I want to find which of the 15 films with (11-20) faces that contain nitrogen reaches a work function of 4.0 eV, within 0.1 eV. To answer this I calculate one candidate at a time with PBEsol in Quantum ESPRESSO.

From earlier calculations I already have the mean nearest-neighbour distance of every candidate. They are listed here.

```
candidate         crystal structure                    film  mean nearest-neighbour distance (Å)
Ca2N(11-20)                       –  9 Å, Ca at the surface                                2.261
Cd2NF(11-20)                   R-3m                   6.9 Å                                2.253
WN(11-20)                   WC type                   5.7 Å                                2.092
Sr2N(11-20)                    R-3m                   3.8 Å                                2.337
TaMoCN(11-20)                  P3m1                   5.8 Å                                2.060
AlInSbN(11-20)                 P3m1                   9.7 Å                                2.113
Zr2Ti2CN3(11-20)                R3m                   4.7 Å                                2.100
MgReN2(11-20)              P6_3/mmc                   4.3 Å                                1.923
Zr3HfN4(11-20)                P-6m2                   7.9 Å                                2.161
ZrNbN2(11-20)                 P-6m2                   6.1 Å                                2.089
WMo3N4(11-20)                 P-6m2                   4.3 Å                                2.055
Zr2CN(11-20)                   R-3m                   4.9 Å                                2.234
InBAsN(11-20)                   R3m                   5.2 Å                                1.766
TiNbN2(11-20)                 P-6m2                   8.7 Å                                2.073
ZrHf2CN(11-20)                  R3m                   6.5 Å                                2.116
```

Earlier results for films with (11-20) faces that contain nitrogen show that those with a larger mean nearest-neighbour distance mostly have a smaller work function. This relation guides the choice among the candidates.

The first candidate is InBAsN(11-20), with a work function of 4.8 eV.

That is too high, so the next candidate should have a larger mean nearest-neighbour distance. I chose MgReN2(11-20), whose mean nearest-neighbour distance is 1.923 Å. It gives 4.2 eV.

Above the target, so next comes WMo3N4(11-20), whose mean nearest-neighbour distance is larger at 2.055 Å. It gives 4.2 eV.

Since the result is above the target, I picked a crystal with a larger mean nearest-neighbour distance: ZrNbN2(11-20), at 2.089 Å. It gives 3.8 eV.

Below the target, so next comes TaMoCN(11-20), whose mean nearest-neighbour distance is smaller at 2.060 Å. It gives 3.9 eV.

This is the crystal I was looking for, so the search ends here.